Sought here is the pressure at which Mg3Al2O6 (R3m) attains a density of 3.28 g/cm³, within 0.01 g/cm³, as calculated with PBEsol in VASP 6.6.1. Only the following settings are available for the runs: 0, 4, 8 and 12 GPa.

At 0 GPa, the first run gives 3.20 g/cm³. So far the value is too low. Since pressure raises the density, the next setting lies on the side that corrects this, and 8 GPa gives 3.35 g/cm³.

The last two runs, joined by a straight line, point to about 4.3 GPa. Taking the nearest setting, 4 GPa, gives 3.28 g/cm³. This lies within the tolerance, and the search ends here.